This section describes how I searched 8 crystals of space group Amm2 for a shear modulus of 91 GPa (within 4 GPa), computing the shear modulus for each candidate in turn with PET-OMat-S in UPET.

The volume per atom of each candidate is known from earlier calculations and is listed below.

```
candidate    volume per atom (Å³)
TiVSi4                       13.7
Ni3Ru7                       13.0
ZrTi9Ge6                     16.6
HfTi3CN3                     10.3
Si5GeSnC                     18.5
Zr2HfAl3Ni3                  15.9
Cd3NiS4                      23.5
Mg4SiGe3                     19.5
```

For crystals of space group Amm2, earlier calculations show that the shear modulus mostly falls as the volume per atom rises: a larger volume per atom usually comes with a lower shear modulus. This guided my choice.

The first candidate is Si5GeSnC, whose shear modulus comes out as 29 GPa.

Since the result falls short of the target, the next candidate has a smaller volume per atom. I took TiVSi4 (13.7 Å³) and obtained 83 GPa.

The last two results, joined by a straight line, point to a volume per atom of about 13.0 Å³. Among those left, Ni3Ru7 is closest, at 13.0 Å³. It yields 128 GPa.

I stopped the search at this point. The results and the search rule put the wanted volume per atom between 13.0 Å³ and 13.7 Å³, but no untried candidate lies in this interval. Of the crystals I computed, TiVSi4 came closest, at 83 GPa.